Which of 8 crystals with the half-Heusler structure that contain tin has a formation energy of -0.160 eV/atom, within 0.030 eV/atom? We answer this by calculating the formation energy with WC in GPAW, one candidate after the other. For every candidate, the mean atomic mass is known beforehand and given below.

| candidate | mean atomic mass (u) |
|---|---|
| InNiSn | 97.41 |
| InAuSn | 143.50 |
| InCuSn | 99.03 |
| LiInSn | 80.16 |
| MgAuSn | 113.33 |
| LuAuSn | 163.55 |
| ScAuSn | 120.21 |
| NbRhSn | 104.84 |

To choose the next candidate, the workflow relies on earlier results for crystals with the half-Heusler structure that contain tin: in these, a higher mean atomic mass mostly comes with a lower formation energy.

1. We start with ScAuSn, which gives -0.848 eV/atom.
2. Since the value is too low, we pick LiInSn, whose mean atomic mass is lower at 80.16 u. The calculation gives -0.145 eV/atom.

Its result is within the tolerance, so the search stops here with this crystal as the answer.